## Finding a target band gap among crystals of three elements

Among 12 crystals of three elements, which one comes to a band gap of 1.460 eV, within 0.200 eV? To find out, r2SCAN calculations are run in GPAW, one crystal at a time. Structural relaxation was done first, with PBE, and the calculations here were run on the resulting structures.

Below, the candidates are listed with their known mean atomic masses.

| candidate | structure | mean atomic mass (u) |
|---|---|---|
| K2NaCl3 | P-3m1 | 34.6 |
| TiSiO4 | F-43m | 23.3 |
| TiFeO3 | R32 | 30.3 |
| TiSnO3 | cubic perovskite | 42.9 |
| KZnF3 | cubic perovskite | 32.3 |
| Ga3AlAs4 | P-43m | 67.0 |
| AlInBi2 | R3m | 139.9 |
| AuSn2Pb2 | Aea2 | 169.8 |
| NaIO4 | I4_1/a | 35.6 |
| GaAlSb2 | P-4m2 | 85.1 |
| GaAl3As4 | P-43m | 56.3 |
| LuInO3 | R32 | 67.6 |

To choose among the candidates, we use what earlier results show for crystals of three elements: a higher mean atomic mass mostly comes with a smaller band gap.

First calculated: Ga3AlAs4, giving 1.057 eV.

The result is too low. We move to a crystal with a lower mean atomic mass, GaAl3As4 (56.3 u), which gives 1.420 eV.

That is within tolerance: GaAl3As4 gives 1.420 eV. The search is finished after two runs.